### Searching among crystals of space group P3m1 that contain nitrogen for a given formation energy

The task: find which of 15 crystals of space group P3m1 that contain nitrogen reaches a formation energy of -0.35 eV/atom, within 0.04 eV/atom, calculating one candidate at a time with MACE-MPA-0+D3(BJ) in MACE. The candidates and their known mean atomic mass are as follows:

| candidate | mean atomic mass (u) |
|---|---|
| Al3P2N | 26 |
| SiGeN2 | 32 |
| Al5InN6 | 28 |
| ZnSiN2 | 30 |
| BaSiN2 | 48 |
| GaInN2 | 53 |
| AlGaIn2N4 | 48 |
| Al2PN | 25 |
| InAlN2 | 42 |
| MgGeN2 | 31 |
| In2PN | 69 |
| AlIn3N4 | 53 |
| ScAlInN3 | 38 |
| ScAl2InN4 | 34 |
| Ga2PN | 46 |

The choice is guided by earlier results for crystals of space group P3m1 that contain nitrogen: where the mean atomic mass is higher, the formation energy is mostly higher as well.

1. The first result, for Al2PN, is -0.81 eV/atom.
2. That is too low, so a crystal with a higher mean atomic mass comes next: InAlN2, with 42 u. It gives -0.70 eV/atom.
3. The value is too low, so GaInN2 is tried next for its higher mean atomic mass of 53 u. It gives -0.27 eV/atom.
4. This is above the target. A candidate with a lower mean atomic mass should help, and BaSiN2 has one, at 48 u. Its result is -0.35 eV/atom.

This is the crystal that was looked for, and the search ends.